In this exercise we search among 8 crystals that contain phosphorus for one whose maximum zone-centre phonon frequency without LO shift is 1259.7 cm⁻¹ within 5.0 cm⁻¹. Each candidate is calculated in turn with rev-vdW-DF2 in CP2K.

Earlier calculations give the mean nearest-neighbour distance of each candidate, as listed in the table below.

| candidate | structure | mean nearest-neighbour distance (Å) |
|---|---|---|
| AlInP2 | P-4m2 | 2.437 |
| TaNbP2 | Imm2 | 2.537 |
| Al3InSbP3 | Pmm2 | 2.463 |
| Al3AsP2 | I-4m2 | 2.401 |
| Sr2ZnP2 | I4/mmm | 2.545 |
| KSnP | P6_3mc | 2.857 |
| ZnSnAsP | Pmm2 | 2.472 |
| SrP2C | R-3m | 2.015 |

For crystals that contain phosphorus, earlier results indicate that mean nearest-neighbour distance and maximum zone-centre phonon frequency without LO shift mostly run against each other. A larger mean nearest-neighbour distance tends to mean a smaller value of maximum zone-centre phonon frequency without LO shift, and we let this steer the search. For Al3InSbP3, our first candidate, the result is 415.3 cm⁻¹. That falls short, so we pick a candidate with a smaller mean nearest-neighbour distance, namely SrP2C (2.015 Å), which yields 1256.9 cm⁻¹. This crystal is therefore the one we were looking for.